For Cd7Se2S5 (R3m), I want the biaxial strain in the (0001) plane that puts the mean nearest-neighbour distance at 2.5624 Å, within 0.0020 Å. The runs use MACE-MPA-0 in MACE. The available settings are -4.5, -3, -1.5 and 0 %, and I have no runs between them.

Starting at 0 %, I get 2.5955 Å.

Because stretching a crystal usually moves its atoms apart and the current value is too high, the next setting to try is -1.5 %. It gives 2.5853 Å.

A linear estimate gives about -4.9 %. The nearest setting to that is -4.5 %, where the result is 2.5623 Å.

With this, the search is done. The result is within the tolerance, and it took three runs.